Using PET-OMAD-S in UPET, we calculate the density of 13 crystals of space group P3m1 that contain tellurium one by one until we find a value within 0.05 g/cm³ of 6.54 g/cm³. For each candidate the mean atomic mass is known in advance. The values are as follows.

| candidate | mean atomic mass (u) |
|---|---|
| ZnCdHgTe3 | 127 |
| Cd3TeS2 | 88 |
| Ge2SnTe2Se | 100 |
| Cd4Te2SeS | 102 |
| Cu2TeS | 72 |
| Zn4Te2SeS | 78 |
| Hg2TeSe | 152 |
| MgCdHgTe3 | 120 |
| Zn2TeSe | 84 |
| MgHg2Te3 | 135 |
| Cd2TeSe | 108 |
| WMoTeO9 | 46 |
| MgHg2Te2S | 119 |

For crystals of space group P3m1 that contain tellurium, previous results indicate that the density mostly rises with the mean atomic mass: a higher mean atomic mass tends to mean a higher density. The choice of candidate follows this trend.

1. The first candidate is Cd3TeS2, and its density comes out at 5.30 g/cm³.
2. The result falls short, so we pick MgHg2Te3, with a higher mean atomic mass of 135 u. Its result is 6.54 g/cm³.

This is close enough to the target, and the search among the candidates ends here after two runs.